This section asks which shear strain between [1-100] and [11-20] gives GeO2 (P3_121) a band gap of 6.519 eV, within 0.004 eV, and answers it with M05 calculations in VASP 6.6.1. All structures used here had first been relaxed with r2SCAN. Calculations can be done at 0, +2.25, +4.5 and +6.75 % and at no other setting.

A first calculation at 0 % yields 6.530 eV. A value that is too high at the outermost setting leaves a single direction open. The search therefore continues with +4.5 % and obtains 6.486 eV. The target lies between the results at 0 % and +4.5 %, so the next run is at +2.25 %, between them. It gives 6.521 eV. The result lies close enough to 6.519 eV, so the search stops after three runs.